Among 15 crystals of three elements, the one with an effective electron mass of 0.65 mₑ, within 0.02 mₑ, is sought. The effective electron mass is calculated for one candidate at a time with r2SCAN in the unnamed plane-wave code.

For each candidate, the band gap has been obtained in earlier calculations. These values are collected in the table below.

```
candidate           band gap (eV)
Sc3Ga5N8 (P3m1)               2.5
ZnCd4Te5 (Imm2)               1.2
Sn2PbO4 (P4_2/mbc)            0.4
ZrSiO4 (F-43m)                5.4
Si2Ge2Sn (Cm)                 0.5
LaHS (P4/nmm)                 0.4
TlAgTe (Cmcm)                 0.7
LaGaO3 (R-3c)                 4.4
Na4LiH5 (I4/mmm)              4.3
MgZn4O5 (Imm2)                1.6
Zn2TeSe (Cm)                  1.6
Si3SnO8 (P1)                  4.4
SrGeF6 (Fm-3m)                7.3
NaAlTe2 (I-42d)               2.9
CdSn5S6 (C2/m)                0.4
```

For crystals of three elements, a larger band gap has been found in earlier results to go mostly with a larger effective electron mass, and the selection was guided accordingly.

A first calculation is performed for NaAlTe2 and yields an effective electron mass of 0.23 mₑ. Since the value is too low, the search moves to a larger band gap. For SrGeF6, with 7.3 eV, 0.64 mₑ is obtained. As this value lies within the tolerance of the target, the search among the crystals was concluded with this candidate.